For Sc8AlInN10 (R-3m), we search for the pressure that gives a band gap of 0.179 eV, within 0.005 eV. Each run uses PBEsol in FLEUR. We relax the crystal structures with PBE before these calculations. We pick the answer from 0, 3, 6, 9 and 12 GPa, because those are the only settings we can run.

We begin with 0 GPa, which gives 0.247 eV. Our first run sits at an extreme setting, and its value comes out too high. Only settings on one side remain, so we try 3 GPa next, which gives 0.224 eV.

From the last two runs, a linear estimate gives about 8.9 GPa. The nearest setting we can use is 9 GPa, and it gives 0.178 eV. The result falls within the tolerance, and we stop after three runs.